For NiCu3 (C2/m) we search for the biaxial strain in the (001) plane that gives a mean nearest-neighbour distance of 2.477 Å within 0.001 Å. Each run is a PBEsol calculation in VASP. Calculations can be done at 0, +0.75, +1.5 and +2.25 %, and at no other setting.

Our first setting is +2.25 %. It gives 2.470 Å. The first run sat at one end of the available range and came out too low, so only settings on one side remain. The next run uses +1.5 % and gives 2.476 Å. The result lies within the tolerance, and we stop the search at this point.